Screening of crystals that contain silicon for a target mean nearest-neighbour distance

This record covers a search among 10 crystals that contain silicon for a mean nearest-neighbour distance of 2.18 Å within 0.02 Å. The mean nearest-neighbour distance of each candidate was calculated individually, using PBEsol in CP2K.

Known values of the mean atomic mass for the candidates are tabulated below.

```
candidate             mean atomic mass (u)
Pt4SiSn3 (Pm)                          146
Cr3Si (Pm-3n)                           46
SiSn2 (P3m1)                            89
SiGeSn2 (Pmm2)                          85
HfSiSnC (P3m1)                          84
Ti3Pt3SiGe2 (C222_1)                   100
Zr3Co2WSi3 (Amm2)                       73
CoPtRuSi6 (Imm2)                        58
Ni2Si (P6_3/mmc)                        48
Si2GeO6 (C222)                          25
```

Among crystals that contain silicon, earlier data showed mean atomic mass and mean nearest-neighbour distance mostly rising together: a higher mean atomic mass usually meant a larger mean nearest-neighbour distance. Candidates were picked accordingly.

The initial candidate, Pt4SiSn3, yielded a mean nearest-neighbour distance of 2.59 Å.

Too high. The next candidate, Ti3Pt3SiGe2, had a lower mean atomic mass (100 u) and gave 2.54 Å.

Since the value exceeded the target, CoPtRuSi6 was chosen for its lower mean atomic mass of 58 u. The result was 2.35 Å.

With the result too high, the search moved to a lower mean atomic mass: Cr3Si (46 u), which gave 2.30 Å.

To bring the value down, a lower mean atomic mass was needed. Si2GeO6, at 25 u, was calculated and returned 1.64 Å.

The search ended without a match. Based on the results so far and the rule that guided the search, the wanted crystal was expected to have a mean atomic mass between 25 u and 46 u, but none of the untried candidates fell in that range. The closest result was that of Cr3Si, at 2.30 Å.